We want the lattice thermal conductivity at 300 K of MgO (rock salt) to be 50.4 W/(m K), give or take 0.3 W/(m K). The setting we change is the strain along [111] under uniaxial stress. Each run is a PBEsol calculation in Quantum ESPRESSO. The calculations can be done at 0, +0.5, +1 and +1.5 %. No other settings are available.

We start at 0 %. The result is 53.6 W/(m K). Since the first setting was at the end of the list and gave a value that is too high, the remaining settings all lie on one side. We take +0.5 %. The result is 52.1 W/(m K).

A straight line through the last two points meets the target at roughly +1.07 %. So we try +1 % next. The result is 50.4 W/(m K). The search ends here, after three runs, since this result meets the target within the tolerance.